# Tuning the mean nearest-neighbour distance of HfMoP2 (Imm2) by strain along [100] under uniaxial stress

Search over strain along [100] under uniaxial stress for HfMoP2 (Imm2). Target mean nearest-neighbour distance: 2.514 Å within 0.001 Å. Each run is a PBE calculation in SIESTA. Calculations can be done for -3.6, -2.4, -1.2 and 0 % and for no other settings.

At -2.4 %, the first calculation gives 2.504 Å.

Current value: too low. Since stretching a crystal usually moves its atoms apart, the search moves toward 0 %. The run at 0 % gives 2.514 Å. The target was 2.514 Å. This result is within the tolerance. No further runs are needed.